### Searching crystals that contain fluorine for a target band gap

Target: a band gap of 2.350 eV ± 0.300 eV, among 12 crystals that contain fluorine. Each band gap is calculated individually with r2SCAN in VASP. The formation energy of each candidate is known from earlier calculations:

\begin{tabular}{lrr}
\hline
candidate & structure & formation energy (eV/atom) \\
\hline
Cs2SiCl3F3 & Fmm2 & -2.594 \\
K2NiF6 & Fm-3m & -2.481 \\
Mo2P3F3 & Cmmm & -0.939 \\
AlF3 & ReO3 type & -3.891 \\
BeF2 & P6\_222 & -3.506 \\
KBrF4 & I4/mcm & -1.792 \\
Ag5I4F & I4/mmm & -0.464 \\
CaHF & P4/nmm & -2.449 \\
Ga4P3F3 & Cm & -1.366 \\
TlCoF3 & P4/mmm & -2.068 \\
Rb2KScF6 & I4/m & -3.581 \\
Ca2PF & P-3m1 & -2.039 \\
\hline
\end{tabular}

Among crystals that contain fluorine, a higher formation energy has mostly gone with a smaller band gap in earlier results. The search uses this to pick candidates. The search begins with AlF3, whose band gap is 8.667 eV. That is too high, so a crystal with a higher formation energy comes next: KBrF4, with a formation energy of −1.792 eV/atom. It gives 3.736 eV. From a linear estimate, the target lies at a formation energy of about −1.202 eV/atom. Among the candidates left, Ga4P3F3 is closest with −1.366 eV/atom, giving 2.458 eV. The search therefore ends here, with this crystal as the one sought.